We have been determining, by calculation with PBE in VASP, which share of Cd replaced by Mg gives ZnCdSe2 (P3m1) an effective hole mass of 0.343 mₑ to within 0.006 mₑ. The calculations could only be carried out at 0, 25, 50, 75 and 100 %, so the answer has to be read from these settings.

Our starting point was 25 %, where the calculation gave 0.255 mₑ.

The result lay too low. To learn which way to move, we ran a second calculation at 0 %, giving 0.198 mₑ.

Drawing a straight line through the two most recent results puts the target near 64 %. We therefore chose 75 %, which is as close as the settings allow, and found 0.330 mₑ.

The direction was right but the step was too small, so the following run went further, to 100 %, where we found 0.346 mₑ.

This lies within the tolerance, so the search ended here after four runs.

Exactly 0.343 mₑ would, on interpolating between the runs, be reached at about 95.3 %.